**Adjustment of strain along [0001] under uniaxial stress to reach a prescribed volume per atom for TaVC2 (R-3m)**

Sought is the strain along [0001] under uniaxial stress at which TaVC2 (R-3m) has a volume per atom of 10.16 Å³, within 0.01 Å³. Calculations with PBE in CP2K 2026.2 are used. Runs are restricted to 0, +0.75, +1.5 and +2.25 %, and no other settings can be used.

The first run, at +2.25 %, gives 10.25 Å³.

It is known that stretching a crystal usually gives it more volume. With the current value too high, +1.5 % was therefore chosen next, and 10.21 Å³ was obtained.

Linear estimation from the last two runs gives about +0.56 %. The run is made at +0.75 %, the closest available, with the result 10.16 Å³.

With this, 10.16 Å³ is matched within the tolerance after three runs, and the search is closed.